The aim is to find the pressure at which the minimum direct gap of CaO (rock salt) reaches 3.70 eV, within 0.01 eV. Calculations with LDA in the unnamed plane-wave code are used to answer this. Calculations are available only at the settings 0, 4, 8 and 12 GPa.

The search begins at 0 GPa, where the result is 3.81 eV. First run: extreme setting, value too high. Only the settings on one side remain, so 8 GPa comes next. Result: 3.74 eV. A linear estimate from the last two results places the target near 12.6 GPa. The closest setting that can be used is 12 GPa, and it yields 3.70 eV. Since this value is within the tolerance of the target value, no further runs are needed.